Selecting among crystals of space group Aea2 by mean nearest-neighbour distance

The task is to find which of 9 crystals of space group Aea2 has a mean nearest-neighbour distance of 2.7603 Å, within 0.0300 Å. The mean nearest-neighbour distance is calculated for one candidate at a time with PET-OMAD-S in UPET.

For all candidates, the mean atomic mass is known beforehand:

```
candidate	mean atomic mass (u)
In2Ag2Au	128
Ag2AuSb2	131
WSb2S6	69
WSb2O6	58
AuSn2Sb2	136
WBi2O6	78
Si2CN4	18
Ag2AuPd2	125
WSb2Se6	100
```

Among crystals of space group Aea2, a higher mean atomic mass mostly goes with a larger mean nearest-neighbour distance, according to earlier results. This guides the choice of candidates. The first run, for Si2CN4, yields a mean nearest-neighbour distance of 1.4958 Å. To raise the result, the search moves to a higher mean atomic mass, choosing In2Ag2Au (128 u). Its result is 2.7430 Å. This crystal is the one that was looked for, and the search ends after two runs.